Which of 12 films that contain fluorine has an electron affinity of 2.028 eV, within 0.100 eV? We calculate the electron affinity one candidate at a time with r2SCAN in VASP. The relaxed structures come from PBEsol. For each candidate, the band gap is known from earlier calculations:

```
candidate          crystal structure                             film  band gap (eV)
LiAlF4(110)                        –            9 Å, F at the surface           7.52
CaF2(111)                   fluorite                           12.5 Å           7.64
LaH2F(11-20)                  P6/mmm                            4.1 Å           3.68
PbF2(010)                       Pnma                            7.7 Å           4.93
Sr3H2F4(111)                       –           10 Å, H at the surface           4.96
Li3Al3H2F10(110)                   –            9 Å, H at the surface           6.34
TiInF4(110)                    P-43m                            7.2 Å           0.77
KSbF6(001)                     Fm-3m                           13.6 Å           6.13
Si3F(111)                          –  9 Å, H-capped, F at the surface           1.11
CsHF2(100)                    I4/mcm                           12.2 Å           7.25
Li3Al3Cl2F10(110)                  –           9 Å, Cl at the surface           6.06
ZrSiN2F2(010)                      –            7 Å, F at the surface           3.15
```

We use a trend from earlier results for films that contain fluorine: where the band gap is larger, the electron affinity is mostly smaller.

First candidate: ZrSiN2F2(010), with 3.000 eV.

The value is above the target. We move to a larger band gap and try PbF2(010) (4.93 eV), which gives 1.974 eV.

That is the crystal we were after. The search ends.